At what pressure does the minimum direct gap of Sc2SiGeO7 (Cm) come to 4.82 eV, within 0.02 eV? Calculations with LDA in GPAW will settle this. The crystal structures were relaxed beforehand with PBE. We should keep in mind that runs can only be made at the following settings: 0, 4, 8 and 12 GPa.

We begin at 0 GPa and obtain 4.38 eV. The first run used a setting at one end of the available range, and its value came out too low. Only settings on one side remain, so the next run uses 8 GPa. It gives 4.69 eV. Treating the last two runs as lying on a straight line, the target falls at about 11.4 GPa. At 12 GPa, the nearest available setting, we find 4.81 eV. That meets the tolerance, and we can stop after three runs.